# The density of NiCu6Pt (P4/mmm) as a function of biaxial strain in the (001) plane

Calculations with EAM in LAMMPS 22 Jul 2025 serve to establish the biaxial strain in the (001) plane at which NiCu6Pt (P4/mmm) attains a density of 11.02 g/cm³, within 0.02 g/cm³. The available runs are restricted to the settings 0, +1.5, +3 and +4.5 %.

The first run, at +3 %, gives 11.09 g/cm³.

It is known that stretching a crystal usually lowers its density. With the present value too high, the appropriate next setting is +4.5 %, and it gives 10.97 g/cm³.

No available setting reproduces the target of 11.02 g/cm³ within the tolerance. It lies between the results for the neighbouring settings +3 % and +4.5 %, of which +4.5 % is closer, with 10.97 g/cm³. Linear interpolation between the two gives about +3.9 %.